The aim here is to find the share of In replaced by Al at which In2TeSe (single layer) has a lattice parameter a of 3.922 Å, give or take 0.007 Å, using calculations with PBEsol in GPAW. The calculations can only be run at a fixed set of settings, however: 0, 16.7, 50, 83.3 and 100 %.

The first run, at 100 %, gives 3.900 Å. The search began at an extreme setting, and the result came out too low. That leaves settings on one side only. Trying 83.3 % next gives 3.935 Å. The target of 3.922 Å falls in the gap between two neighbouring settings, 83.3 % and 100 %, and neither result is within the tolerance. The search therefore stops with 83.3 % as the closest, at 3.935 Å. Drawing a straight line between the two results suggests the target would be met at about 90 %.